Which of 9 films with (100) faces that contain phosphorus has an ionisation energy of 5.33 eV, within 0.02 eV? Candidates are calculated one at a time with PBEsol in VASP 6.6.1. From earlier calculations, the mean nearest-neighbour distance of each candidate is known. The values are given in the following table.

| candidate | crystal structure | film | mean nearest-neighbour distance (Å) |
|---|---|---|---|
| In3As2P(100) | Imm2 | 6.4 Å | 2.571 |
| AlInAsP(100) | Pmn2_1 | 4.1 Å | 2.386 |
| Al2GaAs2P(100) | Imm2 | 4.0 Å | 2.350 |
| Ga2PN(100) | Pmn2_1 | 5.2 Å | 1.997 |
| Ga5SbP4(100) | I-4m2 | 7.9 Å | 2.364 |
| Ga3As2P(100) | Pmn2_1 | 4.0 Å | 2.347 |
| P3N5(100) | Imm2 | 5.2 Å | 1.570 |
| Al3Sb2P(100) | Imm2 | 4.2 Å | 2.418 |
| Ga2AsP(100) | P-4m2 | 13.7 Å | 2.378 |

Earlier results for films with (100) faces that contain phosphorus show that those with a larger mean nearest-neighbour distance mostly have a lower ionisation energy. This was used to guide the choice.

The first calculation is for In3As2P(100) and gives 5.01 eV. Because the result is too low, Ga3As2P(100) is calculated next, as its mean nearest-neighbour distance of 2.347 Å is smaller. It gives 5.34 eV. Since the result agrees with 5.33 eV, this crystal is the one that was looked for.